Young's modulus search among crystals that contain indium

Task: find which of 15 crystals that contain indium has a Young's modulus of 71 GPa, within 9 GPa. Young's modulus calculated one candidate at a time with PET-OMAD-S in UPET 0.3.1. Candidates with their mean nearest-neighbour distance, as calculated before:

| candidate | structure | mean nearest-neighbour distance (Å) |
|---|---|---|
| ZnInAsTe | R3m | 2.534 |
| AlIn3Sb3P | Pmm2 | 2.673 |
| GaInF6 | R-3 | 1.922 |
| AlIn3Sb3P | P3m1 | 2.665 |
| Ga2In2SbP3 | Amm2 | 2.458 |
| GaIn2AsP2 | Cc | 2.436 |
| In3AgAs2Se2 | P-4m2 | 2.618 |
| InBAsN | R3m | 1.832 |
| ScIn2N3 | P-3m1 | 2.283 |
| GaInSb2 | Ima2 | 2.697 |
| ZnInBiTe | R3m | 2.743 |
| GaInSb2N4 | R3m | 2.104 |
| Al3InSb4 | P-43m | 2.688 |
| In2Te5 | I4/m | 2.858 |
| Y9Sc2InN12 | C2/m | 2.356 |

For crystals that contain indium, earlier results give a trend: where the mean nearest-neighbour distance is larger, the Young's modulus is mostly lower. The choice of candidates follows this.

1. Run 1, AlIn3Sb3P (Pmm2): Young's modulus 59 GPa.
2. Below target, so smaller mean nearest-neighbour distance next: In3AgAs2Se2, mean nearest-neighbour distance 2.618 Å, gives 51 GPa.
3. In3AgAs2Se2 moved the result away from the target, against the rule of thumb. Mean nearest-neighbour distance does not decide alone. Search continues. To bring the result up, ZnInAsTe is calculated next, with a smaller mean nearest-neighbour distance of 2.534 Å. It gives 61 GPa.
4. Estimate by straight line: mean nearest-neighbour distance ≈ 2.450 Å. Next Ga2In2SbP3 (2.458 Å): 77 GPa.

This is the crystal sought. Search closed.